At what biaxial strain in the (001) plane does Zr3Hf2Ti3N8 (P2/m) reach a volume per atom of 11.170 Å³, to within 0.040 Å³? To find out, we run SevenNet-l3i5 calculations in SevenNet at several settings. Calculations are possible at -4.5, -3, -1.5 and 0 %, and at no other settings.

Our first setting is -3 %, which gives 10.730 Å³. We know that stretching a crystal usually gives it more volume. With the current value too low, the workflow steps to -1.5 % and obtains 10.964 Å³. From the last two runs, a linear estimate lands at about -0.2 %. The closest setting we have is 0 %. There the value is 11.196 Å³. This is within the tolerance of the target, so the search stops here.